### Screening crystals of three elements for a given Debye temperature

The aim here is to find, among 9 crystals of three elements, one with a Debye temperature of 230 K to within 8 K. Each candidate is calculated in turn using MACE-MPA-0 in MACE.

The table below summarizes what earlier calculations give for the mean nearest-neighbour distance of each candidate.

```
candidate             mean nearest-neighbour distance (Å)
Ge2SnN4 (P2_1/m)                                    1.875
HfGeO4 (I-4m2)                                      1.949
YAuSn (half-Heusler)                                2.923
Nb6ZnSn (Pm-3)                                      2.668
AlRu2Mo (Heusler)                                   2.648
CoRu2Sn (Heusler)                                   2.668
Mg3Zn2Se5 (Immm)                                    2.699
Si2PbN4 (I-42d)                                     1.815
TiTa2Ru3 (P-3m1)                                    2.695
```

Looking at earlier results for crystals of three elements, a larger mean nearest-neighbour distance usually comes with a lower Debye temperature. The search makes use of this. We begin with HfGeO4, whose Debye temperature comes out as 432 K. The last result is too high, which points to a crystal with a larger mean nearest-neighbour distance. For YAuSn, with 2.923 Å, we get 233 K. That settles it: this is the crystal the search set out to find.